Task: among 8 crystals that contain nitrogen, find one with a minimum direct gap of 0.67 eV ± 0.02 eV. Each candidate is calculated separately with vdW-DF-C09 in SIESTA 5.4.2. All crystal structures had been relaxed with PBEsol before these calculations.

The mean atomic mass of each candidate, known beforehand, is listed below.

| candidate | structure | mean atomic mass (u) |
|---|---|---|
| Ca2TaGaN4 | P4mm | 48 |
| ScAlN2 | P3m1 | 25 |
| Ga5In3N8 | Pm | 50 |
| Sc3In2N5 | R-3m | 43 |
| Ba2TaGaN4 | P4mm | 73 |
| Sr2TaGaN4 | P4mm | 60 |
| NaSnN | P6_3mc | 52 |
| Y2ScAlGaN5 | Cm | 39 |

Guide for the choice: in earlier results for crystals that contain nitrogen, the minimum direct gap was mostly smaller where the mean atomic mass was higher. First run: Sr2TaGaN4, giving 0.97 eV. Since that is too high, Ba2TaGaN4, with a higher mean atomic mass of 73 u, is next. Result: 0.68 eV. It meets the target 0.67 eV, and the search ends with this crystal.